We want to know at which strain along [100] under uniaxial stress the uniaxial stress of SrZn2N2 (P2/m) comes to -0.842 GPa, give or take 0.200 GPa. The calculations were done with PET-MAD-S 1.6 in UPET. I should say that runs are possible at -1.6, -0.8, +0.8 and +1.6 % and at nothing in between.

Starting at +0.8 %, the result was 0.852 GPa.

Up to now the value is too high. It is known that more stretching needs more tensile stress. Following that, the search moves on to -1.6 %, where the result is -1.788 GPa.

A linear estimate from the last two runs gives about -0.74 %. The next run was therefore at -0.8 %, the nearest available setting, with a result of -0.885 GPa.

That meets the target within the tolerance, so there was no need to go further. In all, the search used three runs.